# Finding the pressure that gives Bi2Sb2Te3Se3 (Cm) the wanted density

At which pressure does Bi2Sb2Te3Se3 (Cm) have a density of 7.36 g/cm³? We accept a deviation of 0.03 g/cm³. The calculations use PBE+D3(BJ) in the unnamed code. Only the settings 0, 1.5, 3 and 4.5 GPa can be used for the runs.

Run 1 is at 0 GPa. We get 7.12 g/cm³. So far the result is too low. We use a known fact here: pressure raises the density. This points to 1.5 GPa, which gives 7.37 g/cm³. That meets the target of 7.36 g/cm³. No more runs are needed. By interpolation between the runs, the value 7.36 g/cm³ lies at about 1.44 GPa.